We ask at which biaxial strain in the (001) plane the in-plane stress of CaVAsO6 (Cm) reaches 0.470 GPa, within 0.080 GPa, and answer with PET-OMAD-S calculations in UPET. The answer has to come from a fixed set of settings, because runs are possible only at -1, -0.5, +0.5 and +1 %.

At -0.5 %, our first run yields -0.342 GPa. The last value is too low, and more stretching needs more tensile stress. So we step to +1 %, where the calculation returns 0.862 GPa.

If we draw a straight line through the last two results, it hits the target near +0.51 %. At +0.5 %, the nearest setting, we obtain 0.462 GPa. The result matches 0.470 GPa within the tolerance, which ends the search.